Candidates: 10 crystals of three elements. Wanted: an effective electron mass of 0.39 mₑ, allowing 0.02 mₑ. Each is calculated in turn with BLYP+D3 in SIESTA. Previously calculated minimum direct gap per candidate:

```
candidate	structure	minimum direct gap (eV)
Ba4ClF7	Pm	5.90
ZnCd2Te3	Cm	0.59
ZnCdCl4	C2/m	3.76
CdHgCl4	C2/m	2.79
Sr2I3Br	P3m1	4.17
MgCdCl4	C2/m	3.89
Al3Sb2As	P3m1	0.54
MgGeAs2	Pna2_1	0.62
MgZn3O4	Pmm2	1.43
Ca2I3Br	P3m1	4.31
```

In earlier results for crystals of three elements, a larger effective electron mass was mostly found together with a larger minimum direct gap. This steers the choice.

Began with Ca2I3Br and got 0.81 mₑ. Since the last result is too high, tried MgZn3O4 (a smaller minimum direct gap, 1.43 eV) and got 0.22 mₑ. A straight line through the last two results puts the target at a minimum direct gap of about 2.26 eV. Nearest of those left is CdHgCl4, at 2.79 eV, and it gives 0.40 mₑ. Match found: this is the crystal that was looked for. Search closed.